A search among films with (0001) faces for a prescribed surface energy

Which of 8 films with (0001) faces has a surface energy of 1.91 J/m², within 0.04 J/m²? To answer this, the surface energy is calculated candidate by candidate at the AM05 level using SIESTA 5.4.2. The mean nearest-neighbour distance of each candidate, known from earlier calculations, is listed below.

| candidate | crystal structure | film | mean nearest-neighbour distance (Å) |
|---|---|---|---|
| NaBi3(0001) | P6_3/mmc | 11.2 Å | 3.38 |
| Al3Ni2(0001) | R-3m | 9.9 Å | 2.49 |
| La(0001) | P6_3/mmc | 21.2 Å | 3.60 |
| SiO2(0001) | P3_121 | 10.9 Å | 1.61 |
| In2O3(0001) | R-3c | 9.8 Å | 2.10 |
| Ti2O3(0001) | R-3c | 9.3 Å | 1.93 |
| Mg2PtSn(0001) | P6_3/mmc | 12.6 Å | 2.72 |
| GeO2(0001) | P3_221 | 5.7 Å | 1.72 |

The choice of candidates is guided by the observation, from earlier results for films with (0001) faces, that a larger mean nearest-neighbour distance tends to coincide with a lower surface energy.

Mg2PtSn(0001) is calculated first and gives 1.09 J/m². As this falls short of the target, a crystal with a smaller mean nearest-neighbour distance is chosen next: GeO2(0001), with 1.72 Å, which gives 1.60 J/m². The result is below the target, so SiO2(0001), with a smaller mean nearest-neighbour distance of 1.61 Å, is calculated next and gives 2.43 J/m². The search concludes without identifying a suitable crystal. The data gathered so far, together with the search criterion, place the required mean nearest-neighbour distance in the range 1.61 Å to 1.72 Å, yet no candidate still awaiting calculation lies in this range. The nearest value, 1.60 J/m², belongs to GeO2(0001).